# Matching a target band gap in Rb2CdPbCl6 (P4/mmm) by varying the pressure

For Rb2CdPbCl6 (P4/mmm), the aim is a band gap of 0.50 eV within 0.02 eV. The pressure is varied, and each setting is calculated with PBEsol in VASP. The available settings for this search are 0, 1.5, 3 and 4.5 GPa, so the answer has to be taken from these alone.

A first calculation at 1.5 GPa gives a value of 0.77 eV. This is too high, and a single run does not show which way to go. A second run at 0 GPa gives 0.94 eV. From a straight line through the latest two values, the target falls at roughly 3.9 GPa. Running the nearest setting, 4.5 GPa, gives 0.50 eV. This is within the tolerance of the target, so the search ends here.